There are 14 crystals of space group Pmm2 that contain platinum to choose from. We look for one with a density of states near the Fermi level of 0.901 states/eV per atom, within 0.030 states/eV per atom, calculating one candidate at a time with PBEsol in VASP 6.6.1. The following table gives the mean nearest-neighbour distance of the candidates. The values come from earlier calculations.

| candidate | mean nearest-neighbour distance (Å) |
|---|---|
| Fe2Ni3PdPt2 | 2.56 |
| Mn2Co3Pt3 | 2.50 |
| Cd3Pt3Ge2 | 2.65 |
| LaPt2GePb | 2.71 |
| MnFe2Ni4Pt | 2.49 |
| Fe2CoNi4Pt | 2.47 |
| FeCo3Ni3Pt | 2.45 |
| Fe2Ni2PdPt3 | 2.59 |
| FeNi2Pt | 2.52 |
| FeCo2Pt | 2.51 |
| Al4Ni2PtIr | 2.49 |
| Ga2Cd3Pt3 | 2.73 |
| MnNi2Pt | 2.52 |
| PdPt3Mo2 | 2.71 |

Among crystals of space group Pmm2 that contain platinum, a larger mean nearest-neighbour distance has in earlier results mostly gone together with a lower density of states near the Fermi level. The search draws on this tendency.

For Mn2Co3Pt3, the first candidate, the calculation yields 1.469 states/eV per atom.

Since the value is too high, the next candidate should have a larger mean nearest-neighbour distance. For Cd3Pt3Ge2 (2.65 Å), the result is 0.348 states/eV per atom.

The last two results define a straight line. It reaches the target at a mean nearest-neighbour distance of roughly 2.58 Å, so Fe2Ni2PdPt3, at 2.59 Å, is next. Its value is 0.919 states/eV per atom.

The tolerance is satisfied. The search ends with this crystal.